### Searching crystals that contain aluminium for a target volume per atom

Which of 13 crystals that contain aluminium reaches a volume per atom of 12.65 Å³ within 0.60 Å³? I address this with PBEsol calculations in VASP 6.6.1, one candidate after another.

Each candidate's mean atomic mass is known in advance, as listed in the following table.

| candidate | mean atomic mass (u) |
|---|---|
| ZnAl2GeO6 (I4/m) | 29 |
| Al2GaInO6 (P-3m1) | 33 |
| Al3In3Co2Ag2 (Pm) | 76 |
| Al5Co3Cu4 (Cmm2) | 47 |
| Sc4Al3N7 (R3m) | 26 |
| Al8Sb4As3P (C2) | 60 |
| YAlIn2N4 (R-3m) | 50 |
| AlPt (P4/mmm) | 111 |
| Mo2AlN (P6_3/mmc) | 58 |
| GaAl3N4 (Cc) | 26 |
| K2Al2TeSO2 (Pmm2) | 40 |
| AlIn4As3P2 (R3m) | 77 |
| La2AlRuO6 (P4/mmm) | 50 |

In earlier results for crystals that contain aluminium, candidates with a higher mean atomic mass mostly showed a larger volume per atom. I choose the next candidate accordingly. I begin with La2AlRuO6 and find a volume per atom of 11.42 Å³. The value lies below the target, so I select Al8Sb4As3P, with a higher mean atomic mass of 60 u. I find 25.55 Å³. Since the value is too high, the next candidate should have a lower mean atomic mass. I take Mo2AlN (58 u), which yields 12.58 Å³. This crystal matches the target of 12.65 Å³ within the tolerance, so it is the one I was looking for. The search took three runs.